For Ni4SiGe3 (Pm), the pressure that gives a lattice parameter a of 5.1989 Å, within 0.0030 Å, is sought with PBEsol calculations in GPAW. Available settings for runs: 0, 1.5, 3 and 6 GPa, and none in between.

At 0 GPa, the result is 5.2492 Å. It is known that pressure usually shortens the lattice parameters. With the current value too high, the next setting is 1.5 GPa, giving 5.2358 Å. On a straight line through the last two points, the target lies at about 5.6 GPa. A run at the nearest setting, 6 GPa, gives 5.1983 Å. That is close enough to 5.1989 Å, within tolerance, so no further run is made.

Every run described, listed in order:

| pressure (GPa) | a (Å) |
|---|---|
| 0 | 5.2492 |
| 1.5 | 5.2358 |
| 6 | 5.1983 |